## Finding the shear strain between [1-100] and [0001] at which Si6GeC5 (P31m) reaches a target minimum direct gap

In this protocol the shear strain between [1-100] and [0001] is varied until the minimum direct gap of Si6GeC5 (P31m), calculated with PBEsol in the unnamed code, matches 1.38 eV within 0.01 eV. Within the present set of calculations, the setting can take only the values 0, +1.5, +3 and +4.5 %, and values in between are not accessible.

Starting at 0 %, we obtain 1.40 eV.
The extreme setting used in the first run produced a value that was too high, which leaves only one side of the range open. The run with +3 % follows and gives 1.34 eV.
The linear estimate from the last two runs places the target at roughly +1.0 %, so the next run is made at +1.5 %, the nearest setting available. It gives 1.38 eV.
The run at +1.5 % gives 1.38 eV, which is within the tolerance, so the search is complete after three runs.